### Finding the biaxial strain in the (10-10) plane that gives Sc3AlInN5 (R3m) the wanted volume per atom

We want to find the biaxial strain in the (10-10) plane at which Sc3AlInN5 (R3m) has a volume per atom of 11.13 Å³, within 0.02 Å³. The runs are done with PBEsol in VASP. Keep in mind that calculations are available only at -1.5, -0.75, 0, +0.75 and +1.5 %, so the answer has to be one of these settings.

A first run at 0 % gives 10.91 Å³.

So far the result is too low. Recall that stretching a crystal usually gives it more volume. Following that, we try +1.5 % next and obtain 11.14 Å³.

That is close enough to the target of 11.13 Å³, and the search ends after two runs.